For MoC (WC type), I searched for the thickness of a film with (11-20) faces that brings the mean nearest-neighbour distance to 2.1010 Å ± 0.0020 Å. All runs used MACE-MPA-0 in MACE. Calculations can be carried out at 4.3, 5.8, 7.2 and 8.7 Å and at no other setting.

I started at 8.7 Å and obtained 2.1300 Å.

I started at the end of the available range and got a value that was too high. That leaves only the settings on one side, and I continued with 5.8 Å, which gave 2.1001 Å. The result lies within the tolerance of the target, so no further runs are needed.